**Picking one of the films that contain sulfur by its ionisation energy**

Task: which of 12 films that contain sulfur has an ionisation energy of 4.7 eV, within 0.1 eV? We calculate the ionisation energy with PBEsol in VASP 6.6.1, one candidate at a time. We already know the mean nearest-neighbour distance of every candidate from earlier calculations:

```
candidate,crystal structure,film,mean nearest-neighbour distance (Å)
SrS(001),rock salt,9.0 Å,2.96
ZnCd2SeS2(100),Imm2,6.1 Å,2.38
Zn5TeSe2S2(11-20),R3m,4.0 Å,2.32
GeSnS2(010),Cm,7.7 Å,2.50
Sr4Se3S(10-10),R-3m,6.3 Å,2.89
RbKS3(100),Cmc2_1,11.0 Å,2.51
Mg3HgTe3S(11-20),P3m1,8.9 Å,2.62
Zr3Hf3S4O8(001),–,"8 Å, S at the surface",2.16
La2SO6(001),C2/c,7.9 Å,1.83
Zn3Hg2SeS4(010),Imm2,4.0 Å,2.31
PdPtS2(110),Pmm2,12.1 Å,2.27
Cd5Se2S3(010),Cm,4.2 Å,2.48
```

This rule holds for films that contain sulfur in earlier results: if the mean nearest-neighbour distance is larger, the ionisation energy is mostly lower. It guides the search.

First we calculate SrS(001). Its ionisation energy is 4.5 eV.

The result is too low. Next comes a crystal with a smaller mean nearest-neighbour distance. We take Sr4Se3S(10-10) (2.89 Å) and get 4.3 eV.

Sr4Se3S(10-10) gives a result further from the target. This contradicts the rule of thumb. Other things besides the mean nearest-neighbour distance matter. We keep searching. Since the value falls short of the target, the search moves to RbKS3(100), whose mean nearest-neighbour distance of 2.51 Å is smaller. Its result is 4.7 eV.

This matches the target of 4.7 eV. The search ends here.